Using PET-MAD-S 1.6 in UPET, we search for the share of Ga replaced by In that gives Ga2SbAs (P-4m2) a lattice parameter a of 4.454 Å, within a tolerance of 0.010 Å. Keep in mind that the runs are limited to 0, 25, 50, 75 and 100 %.

The first run, at 25 %, gives 4.244 Å. This lies below the target. To see which way the value moves, we run at 0 % as well and get 4.170 Å.

Going by a straight line through the two latest runs, the target sits at about 96 %. We run at 100 % and obtain 4.457 Å. This is within the tolerance, and no further runs are needed.